## Screening films with (11-20) faces by minimum direct gap

Which of 10 films with (11-20) faces has a minimum direct gap of 4.243 eV, within 0.100 eV? The minimum direct gap is calculated with r2SCAN+D3(BJ)-ATM in the unnamed code, one candidate at a time. Earlier calculations give the mean nearest-neighbour distance of each candidate, listed below.

| candidate | crystal structure | film | mean nearest-neighbour distance (Å) |
|---|---|---|---|
| AlGaInP3(11-20) | P3m1 | 4.0 Å | 2.32 |
| GaInF6(11-20) | R-3 | 5.2 Å | 1.86 |
| MgSnO3(11-20) | R-3 | 10.7 Å | 2.01 |
| SrTa2O6(11-20) | P-31m | 7.9 Å | 1.97 |
| AlInSbAs(11-20) | P3m1 | 6.6 Å | 2.53 |
| InP(11-20) | wurtzite | 8.4 Å | 2.51 |
| Al3InBAs5(11-20) | R3m | 5.9 Å | 2.31 |
| Ga2BSbAs2(11-20) | P3m1 | 3.9 Å | 2.23 |
| Ga2SbP(11-20) | R3m | 4.1 Å | 2.37 |
| KSrCO3F(11-20) | P-6m2 | 7.8 Å | 1.82 |

Earlier results for films with (11-20) faces show that those with a larger mean nearest-neighbour distance mostly have a smaller minimum direct gap. This guides the choice of candidates.

First, Al3InBAs5(11-20) is calculated. Its minimum direct gap is 0.302 eV. To bring the value up, KSrCO3F(11-20) is chosen for its smaller mean nearest-neighbour distance of 1.82 Å. It yields 4.229 eV. This crystal fits the requirement within the tolerance, which completes the search after two runs.